# Target effective hole mass in crystals that contain sulfur: a candidate search

An effective hole mass of 0.37 mₑ, with a tolerance of 0.04 mₑ, is to be found among 9 crystals that contain sulfur. Each candidate is calculated separately with r2SCAN+D4 in the unnamed plane-wave code.

Earlier calculations provide band gap for all candidates, as summarised below.

| candidate | band gap (eV) |
|---|---|
| MgHg3S4 (P3m1) | 0.4 |
| Mg2InAgS4 (I-42m) | 2.3 |
| Ga4TeSe2S (P3m1) | 1.1 |
| Al4Se3S (P3m1) | 1.6 |
| Mg2GaAgS4 (I-42m) | 2.7 |
| Ga2Se2S (Imm2) | 1.9 |
| Mg6SeS5 (P-62m) | 3.9 |
| Ag2SO4 (Fddd) | 1.7 |
| Zn8TeSe3S4 (Pm) | 1.3 |

Among crystals that contain sulfur, band gap and effective hole mass mostly rise together according to earlier results. This trend was used to pick the next candidate. A first calculation for Ga4TeSe2S yields 0.28 mₑ. The value is too low. A candidate with a larger band gap, Zn8TeSe3S4 at 1.3 eV, was calculated next and yields 0.35 mₑ. The result lies within tolerance, so this is the crystal being searched for.